Among 13 crystals of space group R-3 that contain oxygen, one is sought with an elastic constant C44 of 20 GPa, within 3 GPa. Since each elastic constant C44 must be calculated with PET-OMAD-S in UPET, the candidates are taken one by one. Earlier calculations give the volume per atom for each candidate, as shown below.

| candidate | volume per atom (Å³) |
|---|---|
| CdTiO3 | 11.73 |
| MgNiO3 | 9.33 |
| TiZnO3 | 10.23 |
| Mg6WSeO12 | 10.55 |
| Li2NbVO6 | 9.81 |
| LiNbO3 | 11.03 |
| CaMgSi2O6 | 11.15 |
| Li2TaAsO6 | 9.71 |
| CaMgGe2O6 | 12.26 |
| KSbO3 | 15.47 |
| ZnGeO3 | 9.91 |
| CaMgC2O6 | 10.63 |
| Li2NbBiO6 | 11.21 |

Among crystals of space group R-3 that contain oxygen, a larger volume per atom has mostly been found together with a lower elastic constant C44 in earlier results. The search makes use of this.

For TiZnO3, taken first, the result is 35 GPa.

The result exceeds the target. The next candidate therefore has a larger volume per atom: LiNbO3 (11.03 Å³), which gives 21 GPa.

The result falls within the tolerance, and the search among the crystals stops here after two runs.